## Finding the share of Se replaced by Bi that gives CuBSe2 (I-42d) the wanted distance to the site's neighbours

For CuBSe2 (I-42d), we search for the share of Se replaced by Bi that gives a distance to the site's neighbours of 2.3606 Å within 0.0050 Å, calculating each setting with PET-OMat-S in UPET 0.3.1. Keep in mind that calculations are available only at 0, 5, 12.5 and 25 %, so the answer has to be one of these settings.

The calculation at 0 % comes out at 2.0993 Å. A value that is too low at an extreme setting leaves only one direction open. Accordingly, 5 % was examined next, and it gave 2.3464 Å. Since the last step helped but did not reach the target, we push on to 25 % and get 2.3985 Å. From the last two runs, a linear estimate gives roughly 10.5 %. The closest available choice is 12.5 %, where we find 2.3582 Å. This meets the target of 2.3606 Å within the tolerance, so no further runs are needed.